The question is which of 9 sheets that contain sulfur has an interlayer binding energy of 0.291 J/m², within 0.005 J/m². We calculate the interlayer binding energy one candidate at a time with PBE+D3(BJ) in VASP. We already have the layer spacing of every candidate from earlier calculations. The table sums it up.

```
candidate	form	layer spacing (Å)
ScInTe2S	turned 180°, S over In	9.6073
VS2	parallel, S over a hollow	5.7888
In2S3	turned 180°, S over S	9.6412
ZrSeS	turned 180°, Se over S	6.4673
Ga2SeS	parallel, S over a hollow	7.8578
TiSeS	parallel, Se over S	6.3482
NbSO	turned 180°, O over S	5.9157
ScGaS3	turned 180°, S over a deeper S	8.9569
PtS2	parallel, S over Pt	5.3699
```

Among sheets that contain sulfur, those with a larger layer spacing mostly have a lower interlayer binding energy, judging by earlier results. That shapes which candidate we try. Starting with PtS2, we get an interlayer binding energy of 0.412 J/m². That is too high, so we move to a crystal with a larger layer spacing: Ga2SeS, at 7.8578 Å. It gives 0.288 J/m². Done. Ga2SeS gives 0.288 J/m², close enough to 0.291 J/m², and it took two runs.